# The shear strain between [0001] and [1-100] at which CdCl2 (R-3m) reaches a target mean nearest-neighbour distance

For CdCl2 (R-3m), we search for the shear strain between [0001] and [1-100] that brings the mean nearest-neighbour distance to 2.6534 Å. A result within 0.0004 Å counts as a match. The method is MACE-MPA-0+D3(BJ), and the program is MACE. The runs are limited to 0, +1.5, +3 and +4.5 %.

We begin with a run at 0 %. It gives 2.6564 Å. The search started at one end of the range, and the result was too high. That leaves only the settings on one side. I chose +3 % for the next run. The result was 2.6507 Å.

We draw a straight line through the last two results. It meets the target at about +1.6 %. So we run at +1.5 %, the closest available setting, and get 2.6535 Å. This is within the tolerance, and the search is finished.